# Selecting from crystals of space group R3m a crystal with a wanted minimum direct gap

Problem: 13 crystals of space group R3m are candidates for a minimum direct gap of 2.6 eV, within 0.1 eV. We calculate them one by one with WC in GPAW. Below, mean nearest-neighbour distance for each candidate, taken from earlier calculations.

| candidate | mean nearest-neighbour distance (Å) |
|---|---|
| Si3Ge | 2.37 |
| MgZnO2 | 1.97 |
| B2SbAs | 2.11 |
| CaZnO2 | 2.02 |
| ScBN2 | 1.70 |
| ZnBeSe2 | 2.28 |
| InBN2 | 1.70 |
| BaTiO3 | 2.07 |
| Zn2AsI | 2.47 |
| Al2AsP | 2.39 |
| NaCNO | 1.51 |
| NaCSN | 1.64 |
| SrAsH | 1.95 |

Guide: in earlier results for crystals of space group R3m, the minimum direct gap is mostly smaller where the mean nearest-neighbour distance is larger.

We start with NaCSN: 4.3 eV. To bring the value down, we choose a larger mean nearest-neighbour distance. CaZnO2 has 2.02 Å and gives 1.6 eV. The last two results, on a straight line, meet the target at a mean nearest-neighbour distance of about 1.88 Å. Nearest among those left: SrAsH, 1.95 Å, giving 1.5 eV. Against the rule of thumb, SrAsH lands further from the target. Clearly mean nearest-neighbour distance alone does not decide, and we continue. Since the value is too low, ScBN2 follows, its mean nearest-neighbour distance being smaller at 1.70 Å. It yields 2.6 eV. This is the crystal sought, found after four runs.